Task: find the biaxial strain in its plane at which the film height of ZrHf3TeSe7 (single layer) reaches 3.419 Å, within 0.010 Å. We answer this with PBEsol calculations in VASP. Only the settings 0, +1.2, +2.4 and +4.8 % can be used for the runs.

The search starts at 0 %, with a result of 3.492 Å. The first run used the setting at one end of the range, and its value is too high. Only settings on one side are left. The next run uses +1.2 %. It gives 3.440 Å. The last step went the right way, but not far enough. We go further, to +2.4 %. This gives 3.391 Å. The search ends without a match. The results for +1.2 % and +2.4 % enclose 3.419 Å, but both miss the tolerance. We report +1.2 %, which gives 3.440 Å. A straight line between the two points gives roughly +1.7 %.